Target: a lattice parameter a of 6.5936 Å for In4Sb3As (P-43m), within 0.0030 Å. Setting: share of In replaced by Sn. Method: PBE in VASP 6.6.1. The available settings are limited to 0, 6.25, 12.5 and 25 %.

Run one is at 0 % and comes out at 6.5274 Å.

Run one used an extreme setting, and its value was too low. That leaves settings on one side only, and 6.25 % comes next, giving 6.5442 Å.

Drawing a straight line through the last two results puts the target near 24.6 %. We run the nearest available setting, 25 %, and get 6.5933 Å.

That is within tolerance of the target, so the search stops here after three runs.